Which biaxial strain in the (100) plane gives Ti2SiGe (Pmma) the density of states near the Fermi level we want?

Using PBEsol in GPAW, I look for the biaxial strain in the (100) plane at which the density of states near the Fermi level of Ti2SiGe (Pmma) equals 0.503 states/eV per atom, within 0.004 states/eV per atom. Keep in mind that the calculations cover just 0, +1.5, +3 and +4.5 %. Values in between were not computed.

The first calculation is at +4.5 %. It gives 0.420 states/eV per atom.
Because the first setting was already the last one available in its direction, a value that is too low leaves me with one side to search. I pick +3 % and obtain 0.434 states/eV per atom.
The last step went the right way but not far enough, so I go further, to 0 %. This gives 0.501 states/eV per atom.
That is close enough to 0.503 states/eV per atom, and the search ends.